Which of 12 crystals of two elements has a density of 2.267 g/cm³, to within 0.400 g/cm³? The density is calculated for one candidate after another with PBE in VASP.

The table gives the known mean atomic mass of every candidate.

| candidate | mean atomic mass (u) |
|---|---|
| NaOs2 (P-3m1) | 134 |
| Mg4S (P-43m) | 26 |
| Zr4Si3 (I-43m) | 64 |
| Si2N (Pnnm) | 23 |
| CdCl (I4_1/amd) | 74 |
| TaN (Immm) | 97 |
| B3C (Im-3m) | 11 |
| Cs3Sc (Cu3Au type) | 111 |
| P2S (P4_2/nmc) | 31 |
| HfH5 (P4mm) | 31 |
| TlAs2 (fluorite) | 118 |
| Sc2F3 (P-3m1) | 29 |

Among crystals of two elements, a higher mean atomic mass has mostly gone with a higher density in earlier results, and the choice here follows this.

The first candidate is Zr4Si3, with a density of 5.535 g/cm³.

Since the result is too high, P2S is chosen next for its lower mean atomic mass of 31 u, and it gives 3.064 g/cm³.

From the last two results, a straight line points to a mean atomic mass of about 20 u. Closest to that is Si2N, with 23 u, which gives 2.469 g/cm³.

With this result the crystal that was looked for has been found.